# Searching crystals of space group C2 for a target band gap

Task: find which of 13 crystals of space group C2 has a band gap of 2.7 eV within 0.1 eV, calculating the band gap with r2SCAN in VASP for one candidate at a time. Earlier calculations give the mean nearest-neighbour distance of each candidate:

```
candidate     mean nearest-neighbour distance (Å)
La3YTe4O4                                    2.51
Mg2SiSnN4                                    1.89
In5As3N2                                     2.32
Al2B3Sb5                                     2.38
SiSn3O8                                      1.89
Sc2In2N3F3                                   2.09
Zn2GePbAs4                                   2.49
Mg2Ge2SbAs2P                                 2.45
Sc3Al2InN6                                   2.13
Ta3NbP4                                      2.53
Zr2TeS3                                      2.47
AgAuPb3                                      2.93
SiGe2SnO8                                    1.71
```

Among crystals of space group C2, a larger mean nearest-neighbour distance has mostly gone with a smaller band gap in earlier results, and the choice follows this.

Start with Zr2TeS3: 1.5 eV. Too low, hence Sc3Al2InN6, with mean nearest-neighbour distance 2.13 Å, which is smaller. It gives 1.7 eV. Too low. Next is Mg2SiSnN4, whose mean nearest-neighbour distance is smaller (1.89 Å). Result: 2.7 eV. The result meets 2.7 eV within the tolerance, and this crystal is the one looked for.